**Finding a target longitudinal speed of sound among crystals that contain aluminium**

Using N12 in VASP, the longitudinal speed of sound was calculated for one candidate at a time, to find which of 8 crystals that contain aluminium reaches 3.548 km/s, within 0.070 km/s.

Earlier calculations give the following values of volume per atom for the candidates.

\begin{tabular}{lr}
\hline
candidate & volume per atom (Å³) \\
\hline
Al3SbAs2 (Imm2) & 24.24 \\
AlAuTe2 (I-42d) & 29.50 \\
LiAlCd2Se4 (I-42m) & 25.57 \\
AlCd2AgSe4 (I-42m) & 26.30 \\
AlAgSiS4 (I-4) & 21.54 \\
AlCd2AuSe4 (I-42m) & 26.13 \\
Al3BiAs2 (Imm2) & 25.07 \\
Al3As2P (Imm2) & 21.38 \\
\hline
\end{tabular}

Earlier data on crystals that contain aluminium point the way here. Those with a larger volume per atom mostly show a lower longitudinal speed of sound. The first candidate is AlCd2AgSe4, whose longitudinal speed of sound comes out at 3.769 km/s. The result lies above the target. We therefore moved to a larger volume per atom and tried AlAuTe2 (29.50 Å³), which gives 3.483 km/s. The search is finished: this is the crystal that was sought, found after two runs.